The band gap of crystals of four elements: looking for a match

We search 10 crystals of four elements for a band gap of 0.8 eV, allowing 0.1 eV either way. One candidate at a time, the band gap is calculated with WC in GPAW. The crystal structures had been relaxed beforehand with r2SCAN. The mean atomic mass of the candidates is already available and is listed here.

| candidate | structure | mean atomic mass (u) |
|---|---|---|
| Na2TaNbO6 | R3 | 41.58 |
| AlGa3InN5 | Cm | 42.10 |
| Al3AsPN | Imm2 | 33.47 |
| In4B2As3P3 | Cm | 66.55 |
| Mg2Co3Pt3C2 | P-4m2 | 83.47 |
| AlIn5As5P | Pmm2 | 83.89 |
| Na3ScI4F2 | I4/mmm | 65.95 |
| NbAlPb2O6 | Amm2 | 63.03 |
| Sc3Al2InN6 | C2 | 32.31 |
| ScAl2GaSe6 | R3 | 64.25 |

For crystals of four elements, earlier results point to an opposite trend: a higher mean atomic mass mostly means a smaller band gap. That trend guides our choice. We begin with Sc3Al2InN6, which gives 1.2 eV. That is too high, so next we take a crystal with a higher mean atomic mass: Na2TaNbO6, whose mean atomic mass is 41.58 u. It gives 2.8 eV. The result for Na2TaNbO6 moved away from the target, against the rule of thumb, so mean atomic mass is not all that matters. The search goes on. We are too high, which points to a crystal with a higher mean atomic mass. With 83.47 u, Mg2Co3Pt3C2 fits, and it gives 0.0 eV. A linear estimate from the last two results suggests a mean atomic mass of roughly 71.50 u. In4B2As3P3, with 66.55 u, is the nearest candidate left, and its result is 0.0 eV. Too low. The next candidate should have a lower mean atomic mass, so we pick AlGa3InN5, with 42.10 u, and get 0.8 eV. With that, this crystal meets the target of 0.8 eV, and no further candidates need checking.